**FeNi3 (Cu3Au type): finding the pressure that gives a wanted density**

We looked for the pressure at which the density of FeNi3 (Cu3Au type) comes to 9.184 g/cm³, allowing a tolerance of 0.010 g/cm³. Each run used PBEsol in VASP 6.6.1. Bear in mind that we can only look at 0, 2.5, 5 and 7.5 GPa, since those are the settings for which runs can be done here.

The first run, at 0 GPa, gives 9.086 g/cm³. The value so far is too low. Since pressure raises the density, the next setting to try is 2.5 GPa, which gives 9.185 g/cm³. The search is finished: the result lies within the tolerance, reached in two runs. Interpolation between the runs gives about 2.47 GPa as the setting for exactly 9.184 g/cm³.